Which biaxial strain in the (001) plane brings the band gap of SiO2 (C2/c) to 5.51 eV, give or take 0.01 eV? The calculations below, done with PBEsol in CP2K, settle it. The crystal structures had been relaxed with r2SCAN before these calculations. Settings other than 0, +0.75, +1.5 and +2.25 % could not be run, so only those values are covered.

Starting at 0 %, the result is 5.58 eV.

With the first run at the end of the range already too high, the search could only move one way. Running +0.75 % gave 5.51 eV.

Close enough: the result is within tolerance, and two runs were needed in total.